**Determination of the pressure at which LaInN2 (P4/mmm) attains a given lattice parameter a**

For LaInN2 (P4/mmm), the lattice parameter a depends on the pressure. The aim is to find the setting that gives 3.51 Å within a tolerance of 0.01 Å, and PBEsol calculations in Quantum ESPRESSO 7.5 are used for this. Calculations can be carried out at the following settings only: 0, 3, 6 and 12 GPa.

A first run is made at 0 GPa, and a value of 3.57 Å is obtained. The next setting is fixed by the observation that pressure usually shortens the lattice parameters. As the present value is too high, the run is made at 6 GPa. It gives 3.51 Å. This is within the tolerance, and the search is ended.